Runs with PET-MAD-S 1.6 in UPET 0.3.1 are made on 13 crystals that contain scandium, one candidate at a time, to find one with a Debye temperature of 470 K to within 20 K.

The table below gives the volume per atom of every candidate, taken from earlier calculations.

\begin{tabular}{lrr}
\hline
candidate & structure & volume per atom (Å³) \\
\hline
Sc2B3N5 & C2 & 8.8 \\
ScInN2 & P-3m1 & 11.9 \\
ScAl2GaN4 & P-42m & 11.6 \\
ScAlGa2In4N8 & C2 & 13.6 \\
Sc3AlInN5 & P2/m & 11.0 \\
ScCuSn & half-Heusler & 19.8 \\
Sc3AlInN5 & R3m & 10.9 \\
NaSc2AgTe3Se & P4/mmm & 25.7 \\
ScGa5N6 & Cm & 11.9 \\
ScBS3 & R-3c & 19.3 \\
YSc2InN4 & Pmm2 & 12.5 \\
YSc2In3N6 & P3m1 & 12.4 \\
Sc2ZnPd & Heusler & 18.1 \\
\hline
\end{tabular}

For crystals that contain scandium, earlier data show a lower Debye temperature mostly accompanying a larger volume per atom. That trend informs which candidate comes next.

A first run on ScGa5N6 returns a Debye temperature of 584 K. As the result is above the target, the next candidate should have a larger volume per atom. ScAlGa2In4N8, at 13.6 Å³, comes out at 478 K. This crystal is the one sought, and the search ends.